**What biaxial strain in the (001) plane gives MgAlInO4 (Imma) the density we want?**

We want the biaxial strain in the (001) plane at which MgAlInO4 (Imma) has a density of 4.957 g/cm³, to within 0.006 g/cm³, and we find it with PBEsol calculations in VASP. Only -2.25, -1.5, -0.75 and 0 % are available as settings for the runs.

The search opens at 0 %, with a result of 4.885 g/cm³. With the current value too low, we can use a simple physical fact. Stretching a crystal usually lowers its density. Following this, the search moves to −0.75 % and obtains 4.921 g/cm³.

A straight line through the last two runs reaches the target at about −1.50 %. The nearest available setting is −1.5 %, which gives 4.959 g/cm³. The run at −1.5 %, with 4.959 g/cm³, meets the target, and the search ends after three runs.